The task here is to find the strain along [111] under uniaxial stress at which the minimum optical phonon frequency of C (diamond) comes to 1285.0 cm⁻¹, within 4.0 cm⁻¹. We answer it by calculation with r2SCAN in the unnamed code. We are restricted to the settings -2.4, -1.2, +1.2 and +2.4 %, since these are the only ones for which calculations can be run.

The search starts at −2.4 %, where the calculation gives 1329.3 cm⁻¹.

A value that is too high at the very edge of the range leaves only one side to search. Of the settings on that side, +1.2 % comes next. It gives 1286.8 cm⁻¹. The target of 1285.0 cm⁻¹ is thus met within the tolerance, and the search ends.